Which of 10 crystals of two elements reaches a density of 17.5 g/cm³, within 0.3 g/cm³? We compute candidates one by one using PBEsol in VASP. The mean atomic mass is already known for every candidate:

```json
[
  {"candidate": "SrO", "structure": "zinc blende", "mean atomic mass (u)": 51.81},
  {"candidate": "Ge3As4", "structure": "P6_3", "mean atomic mass (u)": 73.94},
  {"candidate": "ZnP2", "structure": "P4_32_12", "mean atomic mass (u)": 42.44},
  {"candidate": "TiAl3", "structure": "P6_3/mmc", "mean atomic mass (u)": 32.20},
  {"candidate": "CeSn3", "structure": "Cu3Au type", "mean atomic mass (u)": 124.06},
  {"candidate": "NiPd3", "structure": "Cu3Au type", "mean atomic mass (u)": 94.49},
  {"candidate": "CoW3", "structure": "Fm-3m", "mean atomic mass (u)": 152.61},
  {"candidate": "SiSb", "structure": "rock salt", "mean atomic mass (u)": 74.92},
  {"candidate": "LiBr", "structure": "wurtzite", "mean atomic mass (u)": 43.42},
  {"candidate": "CoMo", "structure": "P4/mmm", "mean atomic mass (u)": 77.44}
]
```

Within crystals of two elements, earlier results show that a higher mean atomic mass mostly means a higher density. The search relies on this rule for these crystals only.

1. Starting candidate Ge3As4. Result: 4.7 g/cm³.
2. Since the value is too low, we try CeSn3, which has a higher mean atomic mass (124.06 u). Result: 8.3 g/cm³.
3. That is too low, so we move to a crystal with a higher mean atomic mass: CoW3, at 152.61 u. It gives 17.5 g/cm³.

That matches 17.5 g/cm³, and the search ends with this crystal after three runs.